This section determines the share of Hf replaced by Zr at which the formation energy of HfO2 (P2_1/c) reaches -3.5492 eV/atom, within 0.0020 eV/atom. The answer is obtained from PBEsol calculations in the unnamed code. The available runs are restricted to the settings 0, 25, 50 and 75 %.

The initial run is made at 25 % and gives -3.5554 eV/atom. The result lies below the target. To establish the direction, a second calculation is carried out at 50 %, which yields -3.5449 eV/atom. No setting meets the tolerance. The target of -3.5492 eV/atom lies between the results for the neighbouring settings 25 % and 50 %, but neither is close enough. The nearer of the two is 50 %, with -3.5449 eV/atom. Linear interpolation between the two results reaches the target at about 40 %.